Using PBEsol in VASP 6.6.1, I searched for the biaxial strain in the (0001) plane at which ScInO3 (R3c) has a volume per atom of 12.21 Å³, within 0.02 Å³. I can only run the calculation at the following settings: -2, -1, 0, +1 and +2 %.

My first run was at -1 %, and the result is 12.08 Å³. So far the value is too low. Since stretching a crystal usually gives it more volume, I moved to +1 %, which gives 12.32 Å³. The linear estimate from the last two runs is about +0.1 %. I used 0 %, the nearest setting available, and it gives 12.20 Å³. This is within the tolerance, so I ended the search here.